Among 14 crystals that contain barium, the aim was a shear modulus of 36.2 GPa to within 3.0 GPa. Each candidate was calculated in turn with SevenNet-0+D3(BJ) in SevenNet. The formation energy of each candidate was known from earlier calculations:

```
candidate            formation energy (eV/atom)
Ba3ZrHf2O9 (P-3m1)                       -3.462
Ba2TaAsO6 (Fm-3m)                        -2.550
Ba3Ti2SnO9 (Cmm2)                        -2.941
Ba3HfTi2O9 (Cmm2)                        -3.317
K2BaMgP2O8 (P-3m1)                       -2.710
Ba2ScNbO6 (Fm-3m)                        -3.204
Rb2BaMgP2O8 (P-3m1)                      -2.637
BaSi2O5 (C2/m)                           -2.786
Ba3HfSn2O9 (P4/mmm)                      -2.753
Ba2AgSbO6 (I4/m)                         -1.810
BaSrTiSnO6 (Pmmm)                        -2.800
BaSrF4 (Imma)                            -3.946
BaInAs (P3m1)                            -0.735
Ba3Zr2HfO9 (P4/mmm)                      -3.407
```

The choice was guided by earlier results for crystals that contain barium: a higher formation energy mostly went with a lower shear modulus. The shear modulus of K2BaMgP2O8, the first candidate, was 44.9 GPa. The value exceeded the target, so we moved to a higher formation energy and took Ba2TaAsO6 (-2.550 eV/atom), which gave 62.2 GPa. The step to Ba2TaAsO6 led away from the target, against expectation, so the formation energy did not tell the whole story. The search continued. To bring the value down, we picked Ba2AgSbO6, with a higher formation energy of -1.810 eV/atom, and obtained 34.7 GPa. This crystal was the one sought, which ended the search.